**Matching the lattice parameter a of Tc (fcc) to a goal through the share of Tc replaced by Co**

At what share of Tc replaced by Co does the lattice parameter a of Tc (fcc) come to 3.4801 Å, within 0.0200 Å? Calculations with WC in Quantum ESPRESSO answer this. The available settings are limited to 0, 25, 50, 75 and 100 %.

We start at 50 % and get 3.6343 Å.

That is too high, and a single run doesn't tell us which way to go, so a second run is made at 100 %. It gives 3.4715 Å.

The result falls within the tolerance, so the search is finished after two runs.